Using CP2K 2026.2 with PBE, the effective hole mass is calculated for candidates from 12 crystals of space group Fm-3m, one at a time, until one reaches 1.018 mₑ within 0.030 mₑ. Prior to these calculations, all structures had been relaxed using PBEsol.

Earlier calculations give the following values of minimum direct gap for the candidates.

```
candidate  minimum direct gap (eV)
Ba2ZrHfO6                     3.34
Sr2HfSnO6                     4.10
LaYAl2O6                      3.07
Ca6HfO8                       4.16
TiSnPb2O6                     2.53
HfTiPb2O6                     2.49
Sr2ZrHfO6                     3.62
Sr2HfPbO6                     2.80
Ca2ZrPbO6                     2.96
Ca6SnO8                       3.25
LaYSc2O6                      2.49
Cs3Sb                         1.15
```

The choice is guided by earlier results for crystals of space group Fm-3m, in which a larger minimum direct gap usually accompanies a larger effective hole mass. A first calculation, for HfTiPb2O6, returns 0.429 mₑ. The value falls short of the target, so the next candidate should have a larger minimum direct gap. Sr2HfSnO6, at 4.10 eV, gives 1.218 mₑ. A straight line through the two most recent results gives an estimated minimum direct gap of 3.69 eV for the target. Sr2ZrHfO6, whose minimum direct gap of 3.62 eV is the nearest available, gives 1.236 mₑ. Contrary to expectation, Sr2ZrHfO6 takes the value further from the target, which shows that the minimum direct gap does not determine everything. The search goes on. Since the result is above the target, LaYAl2O6 is chosen next for its smaller minimum direct gap of 3.07 eV. Its result is 0.783 mₑ. Linear estimate from the last two results: minimum direct gap about 3.36 eV. Closest remaining candidate: Ba2ZrHfO6, at 3.34 eV. Result: 1.145 mₑ. Drawing a straight line through the two latest results gives a minimum direct gap of about 3.25 eV. Ca6SnO8, with 3.25 eV, is the nearest of those remaining and gives 1.007 mₑ. This meets the target of 1.018 mₑ to within tolerance, and the search among the crystals ends.